# Which pressure gives TiB2 (P6/mmm) the wanted shortest interatomic distance

At which pressure does the shortest interatomic distance of TiB2 (P6/mmm) reach 1.675 Å, within 0.004 Å? We answer this with PBE calculations in the unnamed plane-wave code. The setting can take the values -2, -1, 0, 0.9, 7, 15, 30 and 50 GPa, and runs at intermediate settings are not possible.

Starting from 30 GPa, the calculation returns 1.701 Å.

Setting 50 GPa is tried next and gives 1.676 Å. The choice follows from the last result being too high, since pressure usually brings the atoms closer together. This is within the tolerance, so the search stops here.